Task: find the biaxial strain in the (11-20) plane that gives Si3Ge5Sn2 (R3m) a density of 4.601 g/cm³, within 0.007 g/cm³. The answer comes from PET-OMat-S calculations done in UPET 0.3.1. Runs can only be done at -2.25, -1.5, -0.75 and 0 %.

At 0 %, the first value is 4.552 g/cm³. So far the result is too low. It is known that stretching a crystal usually lowers its density. This points to -1.5 % as the next setting, which gives 4.648 g/cm³. A straight line through the last two points crosses the target at about -0.77 %. Of the available settings, -0.75 % is nearest. It gives 4.600 g/cm³. That lies within the tolerance around the target of 4.601 g/cm³. The search stops here.